Which biaxial strain in the (001) plane gives NbSbO4 (Pna2_1) an electronic permittivity of 5.738? A deviation of up to 0.010 is accepted. The electronic permittivity is calculated with r2SCAN in the unnamed code. Only -1, -0.5, 0, +0.5 and +1 % are open to calculation.

We start at 0 % and get 5.619. The value is too low, and one point gives no direction. A second run at -0.5 % gives 5.684. The linear estimate from the last two runs is about -0.92 %. We take -1 %, the nearest available, and obtain 5.732. The target is 5.738, and this result lies within the tolerance. We stop here.